Calculations with LDA, performed in CP2K for one candidate at a time, are used to find which of 10 sheets that contain tellurium has a minimum direct gap of 0.897 eV to within 0.030 eV. For each candidate, the mean nearest-neighbour distance is available from earlier calculations. The values are as follows.

| candidate | form | mean nearest-neighbour distance (Å) |
|---|---|---|
| As2Te2S | 2 layers | 2.726 |
| ScInTeSe2 | single layer | 2.721 |
| GaIn3Te4 | single layer | 2.697 |
| ScSbTeSe2 | single layer | 2.773 |
| ScTeCl | single layer | 2.680 |
| BiSbTe2S | 2 layers | 2.919 |
| BiAs3Te4Se2 | single layer | 2.796 |
| Bi2TeSe2 | 2 layers | 2.925 |
| MoTeSe | 3 layers | 2.584 |
| ScAsTeSe2 | single layer | 2.690 |

Among sheets that contain tellurium, a larger mean nearest-neighbour distance has in earlier results mostly gone with a smaller minimum direct gap, and the selection is guided accordingly.

The search begins with BiSbTe2S, which gives 0.404 eV. Since the result is too low, the search moves to a smaller mean nearest-neighbour distance. The candidate ScSbTeSe2, whose mean nearest-neighbour distance is 2.773 Å, gives 0.682 eV. A linear estimate from the two latest results gives a mean nearest-neighbour distance of approximately 2.660 Å. Of the candidates not yet calculated, ScTeCl lies nearest at 2.680 Å, and it yields 1.368 eV. The last two results, joined by a straight line, point to a mean nearest-neighbour distance of about 2.744 Å. Calculation for the nearest remaining candidate, As2Te2S with 2.726 Å, returns 0.916 eV. The search among the crystals is therefore complete, with this crystal meeting the target of 0.897 eV.